The density of crystals that contain nitrogen: a screening for a specified value

The question is which of 12 crystals that contain nitrogen has a density of 9.8 g/cm³, within 0.3 g/cm³. The density is calculated for one candidate at a time with PBE in VASP. For all candidates, the mean atomic mass is available beforehand, as listed below.

| candidate | mean atomic mass (u) |
|---|---|
| HfWMo2N4 (P2/m) | 76.28 |
| ZrTi2Ta2N5 (Immm) | 61.89 |
| InAlN2 (P3m1) | 42.45 |
| HfW2MoN4 (P-3m1) | 87.27 |
| Nb3W3C2N4 (Cm) | 75.86 |
| SiGe4SnN8 (I-4) | 39.24 |
| Hf3CrN4 (Pm-3m) | 80.44 |
| ZrHf6MoN4 (Imm2) | 109.51 |
| AlIn3N4 (Cmmm) | 53.43 |
| Li6Br3N (C2/m) | 29.54 |
| Hf3AlN (Cmcm) | 115.29 |
| Al3Sb2N (P3m1) | 56.41 |

The choice of the next candidate is guided by earlier results for crystals that contain nitrogen, in which a higher mean atomic mass is mostly accompanied by a higher density.

1. For HfWMo2N4, the first candidate, the result is 12.0 g/cm³.
2. Since the value exceeds the target, the next candidate should have a lower mean atomic mass. The calculation for ZrTi2Ta2N5, whose mean atomic mass is 61.89 u, gives 9.7 g/cm³.

With this result inside the tolerance, the search identifies this crystal as the one sought.